This search looks for the thickness of a film with (110) faces at which the mean nearest-neighbour distance of AlAgTe2 (I-42d) comes to 2.594 Å, within 0.001 Å. Each run uses LDA in the unnamed code. Only the values 6.6, 8.8, 11 and 13.2 Å can be sampled in the calculations.

We start at 11 Å. The result is 2.601 Å.

The value is too high. A second run, at 6.6 Å, is needed to see which way to go. It gives 2.593 Å. This meets the target of 2.594 Å within the tolerance. The search ends.